Among 11 point defects in crystals that contain oxygen, the one with a substitution energy of 3.86 eV, within 0.20 eV, was sought by calculating one candidate after another with MACE-MPA-0+D3(BJ) in MACE.

For each candidate, the change in volume per atom is already known from previous calculations and is shown below.

| candidate | crystal structure | defect | change in volume (%) |
|---|---|---|---|
| BaSrZr2O6 | I-42m | Nb-doped, cell of 40 atoms | -0.85 |
| Li8S3O | Pm-3m | P-doped, cell of 48 atoms | 2.90 |
| Cu3AgO2 | R-3m | Li-doped, cell of 24 atoms | -2.10 |
| Cd2SeSO8 | Pm | Bi-doped, cell of 24 atoms | 1.72 |
| MgSiO3 | Cmcm | In-doped, cell of 60 atoms | 3.43 |
| MgO | I4/mmm | N-doped, +0.8% biaxial strain in the (001) plane, cell of 54 atoms | 0.22 |
| YTaO4 | P2_1 | N-doped, cell of 24 atoms | 1.06 |
| LiNbO3 | R3c | S-doped, cell of 40 atoms | 2.62 |
| Ga2O3 | C2/m | Rh-doped, cell of 30 atoms | 0.93 |
| MgZnO2 | P-4m2 | Sb-doped, cell of 32 atoms | 3.40 |
| ThSiO4 | I4_1/amd | Y-doped, cell of 48 atoms | -0.77 |

The choice of candidates was guided by a trend seen earlier for point defects in crystals that contain oxygen: where the change in volume per atom is larger, the substitution energy is mostly higher as well.

The first calculation, for S-doped LiNbO3, gives a substitution energy of 3.42 eV. To raise the value, the search moves to a larger change in volume per atom and takes P-doped Li8S3O (2.90 %), which gives 3.82 eV. That matches 3.86 eV within the tolerance, so this crystal is the one being looked for.